A series of PBEsol calculations in GPAW was undertaken to establish the biaxial strain in the (001) plane at which the minimum direct gap of SiC (zinc blende) lies within 0.004 eV of 4.459 eV. The structures used here were relaxed beforehand with PBE. Calculations can be carried out only at the following settings: -2.4, -1.2, 0, +1.2 and +2.4 %.

The initial run was made at 0 % and produced 4.503 eV. To determine the direction of change, given that the value is too high, a second run was made at -1.2 %. It produced 4.505 eV. The last step went in the wrong direction, so the next run was made on the other side, at +1.2 %. It gave 4.460 eV. The tolerance is met, and the search is accordingly closed.